Selecting among crystals of space group Cm by minimum direct gap

We look for a crystal with a minimum direct gap of 0.94 eV, within 0.10 eV, among 9 crystals of space group Cm. Candidates are calculated one at a time with HSE06, using VASP 6.6.1. Structural relaxation was done in advance with PBE, and these calculations start from the relaxed structures. The following table gives the mean atomic mass of every candidate. These values are known beforehand.

\begin{tabular}{lr}
\hline
candidate & mean atomic mass (u) \\
\hline
Ga2AsP & 61.34 \\
Si3Ge2 & 45.90 \\
Zr4SN4O & 46.90 \\
Y2GaInN4 & 52.30 \\
Al2AsP & 39.96 \\
BaSrTi2O6 & 41.67 \\
In2AsP & 83.88 \\
Ti4SN4O & 29.56 \\
GeSnTeSe & 99.48 \\
\hline
\end{tabular}

In earlier results for crystals of space group Cm, the mean atomic mass and the minimum direct gap mostly move in opposite directions, so that a higher mean atomic mass tends to mean a smaller minimum direct gap. The candidates are picked with this in mind.

Starting with GeSnTeSe, the calculated minimum direct gap is 0.37 eV. The result is below the target. We therefore move to a crystal with a lower mean atomic mass, namely Ga2AsP (61.34 u), which gives 1.66 eV. A straight line through the last two results puts the target at a mean atomic mass of about 82.63 u. Of the candidates left, In2AsP comes nearest, at 83.88 u, and it gives 0.60 eV. The search stops here. Based on the results collected and the rule used for the search, the crystal we are looking for should have a mean atomic mass between 61.34 u and 83.88 u, but no candidate that has not yet been tried lies in that interval. The nearest value found was 0.60 eV, for In2AsP.